### Locating a wanted ionisation energy among sheets that contain iodine

The task in this entry is to find, among 12 sheets that contain iodine, one whose ionisation energy is 7.37 eV within 0.07 eV. Each candidate is calculated separately with HSE06 in VASP 6.6.1. Before these calculations I relaxed the crystal structures with a different method, PBE+D3(BJ). For each candidate, the table gives its band gap from earlier calculations.

```
candidate          form  band gap (eV)
Cd2AsI     single layer          1.073
SbI3       single layer          2.774
CuI            4 layers          2.949
InAgI4     single layer          1.647
LaIO           2 layers          4.669
SrIF           2 layers          5.572
Bi2PICl2       2 layers          1.608
PbI2           4 layers          3.018
BiI3       single layer          3.307
AgI            2 layers          2.701
CdPbI4         2 layers          3.048
MgI2           3 layers          4.542
```

For sheets that contain iodine, earlier results show that a higher ionisation energy mostly comes with a larger band gap. This guides my choice among the candidates. PbI2 comes first and gives 6.66 eV. Since the result lies below the target, I choose a candidate with a larger band gap. It is MgI2 (4.542 eV), and the result is 7.00 eV. To bring the value up I take SrIF, whose band gap of 5.572 eV is larger. It yields 7.40 eV. So this is the crystal the search was meant to find.